The question is which of 11 crystals with the antifluorite structure has an elastic constant C11 of 68.0 GPa, to within 7.0 GPa. We answer it with LDA calculations in CP2K, one candidate at a time. For each candidate, the formation energy is known from earlier calculations and appears in the table below.

| candidate | formation energy (eV/atom) |
|---|---|
| Cd2Ge | 0.1422 |
| Hg2Sn | 0.0950 |
| Rb2Te | -1.0251 |
| Ca2Sn | -0.6632 |
| Na2Te | -0.9162 |
| Zn2Ge | 0.1251 |
| Cu2C | 0.9364 |
| Ca2Ge | -0.6289 |
| K2Te | -1.0554 |
| Al2Ni | -0.4545 |
| Al2Co | -0.3007 |

The choice follows a trend from earlier results for crystals with the antifluorite structure: those with a higher formation energy mostly show a higher elastic constant C11.

We start with Na2Te, whose elastic constant C11 comes out at 36.6 GPa.

Being below the target, this points to a crystal with a higher formation energy, and Ca2Sn, at -0.6632 eV/atom, yields 71.3 GPa.

This crystal therefore matches the target of 68.0 GPa, and the search stops after two runs.